This page records a search among 11 crystals of three elements for an effective hole mass of 0.98 mₑ (tolerance 0.07 mₑ). Each candidate was calculated individually with rSCAN as implemented in VASP 6.6.1. The geometries were taken from an earlier relaxation performed with r2SCAN.

For each candidate, the minimum direct gap has already been calculated. These values are collected below.

| candidate | structure | minimum direct gap (eV) |
|---|---|---|
| CdPb3S4 | Pmmm | 0.506 |
| NaCu7O4 | C2/m | 1.061 |
| Zn5HgTe6 | Pm | 1.165 |
| ZrSnS4 | Imma | 0.677 |
| Al3Ga2Sb5 | Imm2 | 1.190 |
| ScBiO3 | P-3m1 | 2.354 |
| Tl3BiCl6 | Fm-3m | 2.166 |
| YBiO3 | P-3m1 | 2.729 |
| LaBiO3 | P-3m1 | 2.936 |
| Na2TaO3 | C2/m | 1.202 |
| Cu7AgO4 | C2/m | 0.677 |

Within crystals of three elements, the minimum direct gap and the effective hole mass have mostly risen together in earlier results, those with a larger minimum direct gap having a larger effective hole mass. The next candidate is chosen accordingly.

The search begins with Cu7AgO4, which gives 0.66 mₑ. The value lies below the target. Zn5HgTe6, whose minimum direct gap is larger at 1.165 eV, is therefore calculated next and gives 0.21 mₑ. Contrary to the rule of thumb, the result for Zn5HgTe6 moved away from the target, so the minimum direct gap is evidently not the only factor. The search continues. As the result falls short of the target, the search moves to a larger minimum direct gap. The next candidate, Tl3BiCl6 (2.166 eV), yields 0.19 mₑ. The result for Tl3BiCl6 does not follow the expected trend and moves away from the target. The minimum direct gap is therefore only a partial guide, and further candidates are considered. The next candidate is LaBiO3, selected for its larger minimum direct gap of 2.936 eV, since the previous value was too low. Its result is 1.87 mₑ. The last two results define a straight line. It reaches the target at a minimum direct gap of about 2.528 eV. Among those left, ScBiO3 is closest, at 2.354 eV, and gives 1.02 mₑ. The result falls within the tolerance, so this crystal is the one that was looked for, and the search ends after five runs.